## Finding the biaxial strain in the (100) plane that gives Si5GeN8 (Pm) a target volume per atom

At which biaxial strain in the (100) plane does the volume per atom of Si5GeN8 (Pm) come to 10.275 Å³, within 0.020 Å³? Calculations with PBEsol in the unnamed code answer the question. Runs exist only at the following settings: -3.6, -2.4, -1.2 and 0 %.

A first run at 0 % returns 10.769 Å³.

The current value is too high, and stretching a crystal usually gives it more volume. The search therefore continues with -1.2 %, where it finds 10.609 Å³.

Drawing a straight line through the last two results, we expect the target at about -3.7 %. The run at -3.6 %, the nearest option, yields 10.283 Å³.

The target, 10.275 Å³, is reached within the tolerance, and the search stops.

The following table records all runs from this section in the order they ran.

```
strain (%)  volume per atom (Å³)
0                         10.769
-1.2                      10.609
-3.6                      10.283
```